For Ta6CN2 (P-31m), the aim is to locate the share of Ta replaced by Nb at which the lattice parameter a equals 5.3926 Å within 0.0030 Å. The runs below were done with PET-OMat-S in UPET. For this question the available runs cover 0, 33.3, 66.7, 83.3 and 100 % only.

The search begins at 100 %, where the result is 5.4153 Å.

Too high at the extreme setting, so the next run moves inward. At 83.3 % the result is 5.4099 Å.

Taking a straight line through the previous two runs, the target falls at about 30 %, and the closest setting that can be used, 33.3 %, produces 5.3787 Å.

By a linear estimate from the last two runs, the target should lie near 56 %. Using the closest available setting, 66.7 %, gives 5.3924 Å.

This meets the target of 5.3926 Å within the tolerance, and the search is complete.

For reference, every run mentioned so far appears below, in the sequence in which it was performed.

```
share replaced (%),a (Å)
100,5.4153
83.3,5.4099
33.3,5.3787
66.7,5.3924
```